Here the aim is to find, among 13 crystals of space group Pmn2_1, one with a density of states near the Fermi level of 0.20 states/eV per atom, within 0.01 states/eV per atom. The calculations use WC in SIESTA 5.4.2 and cover one candidate at a time. Earlier calculations give the volume per atom for every candidate. They are listed below.

| candidate | volume per atom (Å³) |
|---|---|
| HfNiSi2 | 13.89 |
| NiPtGe2 | 14.97 |
| GaPt2Sb | 18.00 |
| NiPdB | 11.08 |
| ZnNiB | 10.54 |
| AlAuSeS | 19.43 |
| PdPtSi2 | 14.91 |
| NiAuB | 11.83 |
| PdPtSiGe | 15.62 |
| FeHO2 | 6.82 |
| AlCuSe2 | 22.03 |
| CoNiSi2 | 11.74 |
| CoPtSi2 | 13.33 |

Earlier work on crystals of space group Pmn2_1 gives a rule. A larger volume per atom mostly means a lower density of states near the Fermi level. The search follows this rule.

The first calculation is for NiPdB. Its density of states near the Fermi level is 0.33 states/eV per atom. The result is too high. The next candidate is PdPtSiGe, with a larger volume per atom of 15.62 Å³. It gives 0.26 states/eV per atom. A straight line through the last two results puts the target at a volume per atom of about 19.51 Å³. Of the candidates left, AlAuSeS comes nearest, at 19.43 Å³. It gives 0.20 states/eV per atom. The value is close enough to 0.20 states/eV per atom. This crystal is therefore the answer.